For CaTiO3 (I4/mcm), we look for the share of O replaced by S at which the volume per atom comes to 18.74 Å³, allowing a deviation of 0.40 Å³. Each run uses MACE-MPA-0 in MACE 0.3.16. Calculations are available only at the following settings: 0, 16.7, 50, 83.3 and 100 %.

To start, we try 100 %, which gives 20.50 Å³.

Our first choice was an extreme setting, and it produced a value that is too high. Only one side of the range is left to search. Running 83.3 % gives 18.89 Å³. That value lies close enough to the target of 18.74 Å³, and the search stops after two runs.